The question now is at which share of Se replaced by S the lattice parameter b of GeSnSe4 (P2/m) reaches 3.5949 Å, to within 0.0100 Å. I answer it with PBE+D3(BJ) calculations in VASP 6.6.1. Keep in mind that the only settings I am able to compute are 0, 25, 50, 75 and 100 %.

To start, I take 25 % and get 3.6804 Å. The result lies above the target, and a second run is needed to find the direction. At 0 % it comes out at 3.7284 Å. From a straight line through the two latest points I estimate about 70 %. So I run at 75 %, the nearest setting available, and find 3.5883 Å. That is within the tolerance, so I stop here.

For reference, here are all of these runs in the order I carried them out.

```
share replaced (%),b (Å)
25,3.6804
0,3.7284
75,3.5883
```